The question here is at which thickness of a film with (110) faces the mean nearest-neighbour distance of Ti2Pd (I4/mmm) reaches 2.6812 Å, within 0.0020 Å. I answered it with PBE calculations in GPAW. I could run the calculations only at the following settings: 4.4, 6.6, 8.8 and 11 Å.

A first run at 8.8 Å resulted in 2.6919 Å. The result lay above the target, and with only one run the direction was unclear. A run at 11 Å gave 2.6991 Å. The last step went the wrong way, so I moved to 4.4 Å, on the other side, which gave 2.6573 Å. With the target bracketed by 4.4 Å and 8.8 Å, I chose 6.6 Å, which lies in between, and obtained 2.6821 Å. Since this value lies within the tolerance, no further runs were needed, and the search took four runs in total.